# Finding the pressure that gives LaYAl2O6 (P4/mmm) a chosen volume per atom

At which pressure does the volume per atom of LaYAl2O6 (P4/mmm) reach 10.47 Å³, to within 0.01 Å³? Calculations with MACE-MPA-0+D3(BJ) in MACE are used to find out. The choice of settings is limited to 0, 1.5, 3 and 4.5 GPa, and no further values can be calculated.

The search starts at 3 GPa. The result there is 10.31 Å³. As things stand the result is too low. We know that pressure lowers the volume per atom, and this points towards 1.5 GPa. That setting gives 10.39 Å³. Drawing a straight line through the last two results, we expect the target at about 0.0 GPa. The nearest setting we can use is 0 GPa. It gives 10.47 Å³. That is close enough to the target to count, and the search ends here.

All of the runs set out above are collected in the following table, in the order in which they were made.

| pressure (GPa) | volume per atom (Å³) |
|---|---|
| 3 | 10.31 |
| 1.5 | 10.39 |
| 0 | 10.47 |